Finding the right elastic constant C11 among crystals that contain oxygen

Which of 9 crystals that contain oxygen had an elastic constant C11 of 258.86 GPa, within 6.00 GPa? The elastic constant C11 was calculated for one candidate at a time with N12 in VASP 6.6.1.

Below are the candidates together with their formation energy, as found in earlier calculations.

```
candidate           structure  formation energy (eV/atom)
SrO                 rock salt                     -2.6177
BaTiO3       cubic perovskite                     -3.0554
Rb2KNb3O9                P3m1                     -2.4516
MgSiO3                    R3c                     -2.6648
LuAuO2               P6_3/mmc                     -2.1683
MgTiO3                    R3c                     -2.8915
Rb2KTaNb2O9              P3m1                     -2.4853
Sb2SeO2                I4/mmm                     -0.8931
BaSiO3       cubic perovskite                     -2.5368
```

The choice of candidates drew on a pattern seen earlier in crystals that contain oxygen: where the formation energy was higher, the elastic constant C11 was mostly lower.

The first candidate was Rb2KTaNb2O9, with an elastic constant C11 of 217.90 GPa. The result fell short, so a crystal with a lower formation energy came next. MgSiO3, at -2.6648 eV/atom, gave 495.95 GPa. The last two points, on a straight line, placed the target at a formation energy of about -2.5117 eV/atom. Among those left, BaSiO3 with -2.5368 eV/atom came closest. Its result was 288.75 GPa. The search ended without a match. Judging by the results so far and the rule that had guided the search, the crystal we wanted should have had a formation energy between -2.5368 eV/atom and -2.4853 eV/atom, yet none of the untried candidates fell in that range. The closest result, after three runs, was that of BaSiO3, at 288.75 GPa.